**Protocol: selecting one of the point defects in crystals that contain tin by its maximum gap near the Fermi level**

Using the unnamed code with PBEsol, I determine which of 15 point defects in crystals that contain tin has a maximum gap near the Fermi level of 2.74 eV, to within 0.10 eV, by calculating one candidate after another. Before starting, I collect the known distance to the site's neighbours of each candidate from earlier calculations in a table.

```
candidate  crystal structure                      defect  mean distance to neighbours (Å)
SrSnO3                  Imma                     2.78% P                           2.4015
Ca2SnO4                 Pbam  Ga-doped, cell of 56 atoms                           2.0656
Si3Ge4Sn          I2_12_12_1  Sb-doped, cell of 32 atoms                           2.6391
ThPtSn          half-Heusler  Zr-doped, cell of 24 atoms                           2.7783
BaAu2SnS4             C222_1  Bi-doped, cell of 32 atoms                           2.6719
Si4GeSnC4                I-4  Bi-doped, cell of 40 atoms                           2.4927
Zn4SiSnO8                I-4  Ga-doped, cell of 28 atoms                           1.8792
CdSnO3                  Pnma  Bi-doped, cell of 40 atoms                           2.1838
HfSnO4               P-42_1m  In-doped, cell of 24 atoms                           2.1507
SnSiO4                  Cmmm  Al-doped, cell of 48 atoms                           1.9286
Ge2SnN4                 Imma   C-doped, cell of 28 atoms                           2.0706
ZnSi2SnO7                 C2   B-doped, cell of 33 atoms                           1.4736
IrSnSe                P2_1/c  Sb-doped, cell of 36 atoms                           2.6543
AlAgSnTe4                I-4  Hg-doped, cell of 35 atoms                           2.8246
MgSnO3                   R-3                    12.5% Al                           1.9490
```

Among point defects in crystals that contain tin, a larger distance to the site's neighbours has mostly gone with a smaller maximum gap near the Fermi level in earlier results. I let this guide my choice.

I start with Bi-doped BaAu2SnS4. Its maximum gap near the Fermi level comes out as 0.71 eV. With the result below the target, I go to a smaller distance to the site's neighbours and calculate Ga-doped Zn4SiSnO8 (1.8792 Å). It gives 1.49 eV. The value is below the target. I move to B-doped ZnSi2SnO7, whose distance to the site's neighbours is smaller (1.4736 Å), and obtain 2.69 eV. The result is close enough to 2.74 eV, so this crystal is my answer.